Target: an electron affinity of 3.49 eV ± 0.06 eV, sought among 10 films with (100) faces. Each candidate is a separate HSE06@PBE calculation in GPAW 26.7.0. Structures were taken as relaxed with PBEsol prior to the calculations reported here.

Previous calculations supply the band gap of each candidate, shown in the table that follows.

```
candidate	crystal structure	film	band gap (eV)
Al2O3(100)	C2/m	17.3 Å	6.096
GaIn4P5(100)	Imm2	4.1 Å	2.378
In2PBr(100)	Pmn2_1	4.1 Å	1.369
AlGaO3(100)	–	12 Å, Al at the surface	4.985
BaZnAsF(100)	P4/nmm	6.3 Å	1.261
AlGa2P3(100)	I-4m2	3.9 Å	2.807
MgSiO3(100)	C2/m	12.3 Å	6.477
YNbO4(100)	P2_1	10.2 Å	4.660
Ga2InAs2P(100)	Imm2	6.1 Å	0.861
SiGe4(100)	C2/m	17.2 Å, H-capped	1.276
```

Earlier work on films with (100) faces suggests that their band gaps and electron affinities mostly move in opposite directions, a larger band gap going with a smaller electron affinity. That guided the selection here.

AlGa2P3(100) is calculated first and gives 3.41 eV.

As the result falls short of the target, the next candidate has a smaller band gap. GaIn4P5(100) (2.378 eV) yields 3.46 eV.

As this is close enough to the target of 3.49 eV, no further crystals were examined.